To find which of 14 films with (100) faces reached an ionisation energy of 6.3 eV, within 0.1 eV, candidates were calculated singly with LDA in VASP 6.6.1. The mean nearest-neighbour distance of the candidates had been calculated before, and the values appear in the table below.

| candidate | crystal structure | film | mean nearest-neighbour distance (Å) |
|---|---|---|---|
| SnSiO4(100) | P-42_1m | 6.7 Å | 1.781 |
| Al3AsP2(100) | Imm2 | 7.8 Å | 2.341 |
| Ti2Ni2SiGe(100) | Pmn2_1 | 3.6 Å | 2.305 |
| HfO2(100) | P4_2/nmc | 3.5 Å | 1.964 |
| GaIn2P3(100) | Imm2 | 8.0 Å | 2.387 |
| HfSnO4(100) | Cmmm | 6.7 Å | 1.987 |
| Ag2HgSiTe4(100) | I-42m | 12.4 Å | 2.582 |
| ZrHfO4(100) | Pmmn | 5.3 Å | 2.071 |
| Ga2InSb3(100) | I-4m2 | 4.4 Å | 2.619 |
| ScIn3Te4(100) | – | 8 Å, Te at the surface | 2.911 |
| HfTiO4(100) | P-42_1m | 4.7 Å | 1.846 |
| Bi2TeO2(100) | I4/mmm | 7.9 Å | 2.340 |
| Ag2Se(100) | Cmcm | 4.5 Å | 2.454 |
| TaNbO5(100) | Pmn2_1 | 7.6 Å | 1.868 |

This rule held for films with (100) faces in earlier results: those with a larger mean nearest-neighbour distance mostly had a lower ionisation energy. It shaped the order of the search.

The search began with GaIn2P3(100), which gave 5.4 eV. Too low, and the search moved to a smaller mean nearest-neighbour distance, choosing ZrHfO4(100) (2.071 Å), which gave 4.9 eV. The value for ZrHfO4(100) ended up further from the target, so the mean nearest-neighbour distance evidently did not settle everything. The search proceeded. With the result too low, the next pick was SnSiO4(100), whose mean nearest-neighbour distance was smaller at 1.781 Å. It gave 8.0 eV. A straight line through the last two results put the target at a mean nearest-neighbour distance of about 1.940 Å. Of the remaining candidates, HfO2(100) came nearest, with 1.964 Å, and it gave 6.3 eV. That was close enough to 6.3 eV, so this crystal was the one the search had been looking for. It took four runs.